# Tuning the Drude plasma energy of Pb (fcc) by pressure

This search determines the pressure that brings the Drude plasma energy of Pb (fcc) to 9.83 eV, within 0.03 eV. Calculations use PBEsol and are performed in SIESTA 5.4.2. Runs are available only at the following settings: 0, 1, 2 and 3 GPa.

At 0 GPa, the calculated value is 9.42 eV.

The first run used a setting at one end of the available range and gave a value below the target. Only settings on one side remain. The next run uses 2 GPa and gives 9.81 eV. This meets the target: at 2 GPa the value is 9.81 eV. The search used two runs.